## Selection from crystals of two elements by bulk modulus

Calculations with GFN1-xTB in tblite 0.8.0 are performed on one candidate at a time to find which of 13 crystals of two elements has a bulk modulus of 87.40 GPa, within 6.00 GPa. The following table lists the candidates together with their volume per atom, taken from earlier calculations.

\begin{tabular}{lrr}
\hline
candidate & structure & volume per atom (Å³) \\
\hline
GaAs & NiAs type & 19.8 \\
Ge7Pb & P3m1 & 26.2 \\
BAs & rock salt & 11.5 \\
BeSe & NiAs type & 15.1 \\
SiGe & NiAs type & 18.6 \\
InP & NiAs type & 20.6 \\
TiN & rock salt & 9.2 \\
WS2 & P6\_3/mmc & 17.1 \\
SiGe3 & Cm & 23.7 \\
SiC & P-6m2 & 11.7 \\
ZrSe2 & Pa-3 & 23.4 \\
Rh7Sn & Fm-3m & 14.0 \\
Si3Ge7 & R3m & 23.6 \\
\hline
\end{tabular}

The choice of candidates was guided by earlier results for crystals of two elements, according to which those with a larger volume per atom mostly show a lower bulk modulus.

The search is begun with Si3Ge7, giving 73.37 GPa.

This result is too low, so a crystal with a smaller volume per atom is taken next: ZrSe2, with a volume per atom of 23.4 Å³. It gives 74.88 GPa.

The value is too low, and InP, having a smaller volume per atom of 20.6 Å³, is therefore examined. It gives 91.41 GPa.

The target of 87.40 GPa is reached within the tolerance, and the search was completed after three runs with this crystal.